Screening of crystals that contain titanium for a target density of states near the Fermi level

The question addressed is which of 14 crystals that contain titanium has a density of states near the Fermi level of 0.74 states/eV per atom, within 0.04 states/eV per atom. The density of states near the Fermi level is calculated one candidate at a time with PBE in CP2K.

Below, the candidates are listed together with their mean nearest-neighbour distance, known from earlier calculations.

<table>
<tr><th>candidate</th><th>structure</th><th>mean nearest-neighbour distance (Å)</th></tr>
<tr><td>TiAl3</td><td>P4/mmm</td><td>2.79</td></tr>
<tr><td>TiRe</td><td>Cmmm</td><td>2.66</td></tr>
<tr><td>Ti3Hg</td><td>Cu3Au type</td><td>2.93</td></tr>
<tr><td>TiSnS4</td><td>Cmmm</td><td>2.45</td></tr>
<tr><td>TiNbCN</td><td>P4/mmm</td><td>2.18</td></tr>
<tr><td>TiBiO3</td><td>R-3c</td><td>2.12</td></tr>
<tr><td>TiNi3Cu3W</td><td>Pmm2</td><td>2.53</td></tr>
<tr><td>TiAlW2</td><td>Heusler</td><td>2.73</td></tr>
<tr><td>Ti3VSi4</td><td>Pmmm</td><td>2.57</td></tr>
<tr><td>Ba2TiNbO6</td><td>P4/mmm</td><td>2.21</td></tr>
<tr><td>HfTiB2</td><td>Pmc2_1</td><td>2.13</td></tr>
<tr><td>TiWSi2</td><td>R-3m</td><td>2.52</td></tr>
<tr><td>TiSi</td><td>P6_3/mmc</td><td>2.48</td></tr>
<tr><td>Ti4C3</td><td>R3m</td><td>2.10</td></tr>
</table>

For crystals that contain titanium, it is known from earlier results that a larger mean nearest-neighbour distance mostly goes with a higher density of states near the Fermi level. Candidates are chosen with this in mind. A first calculation was made for TiSnS4, giving 0.17 states/eV per atom. To bring the result up, a candidate with a larger mean nearest-neighbour distance is needed. The next calculation is for TiAl3, with a mean nearest-neighbour distance of 2.79 Å, and gives 0.77 states/eV per atom. The result matches the target, 0.74 states/eV per atom, and this crystal is accepted. The search is completed after two runs.